# Dependence of the density of states near the Fermi level of Os (hcp) on the share of Os replaced by Ru

Calculations with PBE, performed in VASP, are used to find the share of Os replaced by Ru at which Os (hcp) has a density of states near the Fermi level of 0.62 states/eV per atom, allowing a deviation of 0.01 states/eV per atom. Calculations are available only at the settings 0, 25, 50, 75 and 100 %.

A first calculation at 75 % gives a value of 0.79 states/eV per atom. The first result exceeds the target. To learn which way the value changes, a second run is made at 100 %, and it yields 0.85 states/eV per atom. The last two results, joined by a straight line, point to about 4 %. Since the nearest available setting is 0 %, the next run is made there. It gives 0.62 states/eV per atom. This is close enough to the target of 0.62 states/eV per atom, and the search stops.